## Searching crystals of space group P-3m1 for a given bulk modulus

We look among 10 crystals of space group P-3m1 for one whose bulk modulus equals 202 GPa to within 5 GPa. Each candidate in turn receives a PBEsol calculation in the unnamed code. The starting point is the volume per atom of each candidate, which earlier calculations supply as follows.

| candidate | volume per atom (Å³) |
|---|---|
| BaSrLi2Bi2 | 30.197 |
| Ti4W5 | 15.604 |
| Nb3Mo3C2N4 | 10.482 |
| AlGa2InO6 | 10.676 |
| LaAl2BiO6 | 13.105 |
| NiSn2 | 19.827 |
| Ba3HfSn2O9 | 14.113 |
| CuPd5Sn6 | 19.485 |
| SrCa2F6 | 14.150 |
| AlCu2Pt | 13.259 |

The choice of the next candidate follows a trend seen in earlier results for crystals of space group P-3m1: a larger volume per atom mostly comes with a lower bulk modulus.

The first candidate is CuPd5Sn6, and its bulk modulus comes out as 118 GPa.

Since the result falls short of the target, the next candidate has a smaller volume per atom. We take Ba3HfSn2O9 (14.113 Å³) and find 158 GPa.

Too low a value calls for a smaller volume per atom. With 10.676 Å³, AlGa2InO6 fits, and its calculation yields 198 GPa.

With this crystal the search reaches its goal. It takes three runs in all.